We search 11 crystals of space group C2/m for one with a formation energy of -0.997 eV/atom, give or take 0.050 eV/atom, running rev-vdW-DF2 in VASP for one candidate at a time. The mean atomic mass is already known for every candidate:

\begin{tabular}{lr}
\hline
candidate & mean atomic mass (u) \\
\hline
MnBiS3 & 72.0 \\
MnPO3 & 26.8 \\
Ga6Te7Se2 & 98.0 \\
CdSn3Se4 & 98.1 \\
MnFeCl4 & 42.1 \\
SnPbCl4 & 78.0 \\
Ga4In2Se9 & 81.3 \\
In2TeSe & 109.1 \\
CoNiI4 & 104.2 \\
HfCl3 & 71.2 \\
GeSnCl4 & 55.5 \\
\hline
\end{tabular}

Among crystals of space group C2/m, a higher mean atomic mass mostly goes with a higher formation energy, according to earlier results. The search uses this to pick candidates.

We begin the search at Ga6Te7Se2, which yields -0.233 eV/atom.

Too high. We pick GeSnCl4 with a lower mean atomic mass of 55.5 u and obtain -1.014 eV/atom.

That matches -0.997 eV/atom, and the search ends with this crystal after two runs.